**Finding the thickness of a film with (010) faces at which WMoSi4 (Cmmm) reaches a target density of states near the Fermi level**

For WMoSi4 (Cmmm), the aim is to find the thickness of a film with (010) faces at which the density of states near the Fermi level comes to 0.31 states/eV per atom, within 0.03 states/eV per atom, using PBEsol calculations in Quantum ESPRESSO. Within this work, runs are possible at 3.9, 7.8, 11.7 and 15.6 Å and at no other settings.

Starting at 11.7 Å, the calculation gives 0.40 states/eV per atom. One run does not reveal in which direction a lower value lies, so a second run is made at 15.6 Å. The result is 0.32 states/eV per atom. Here the tolerance is met, and the search stops after two runs in total.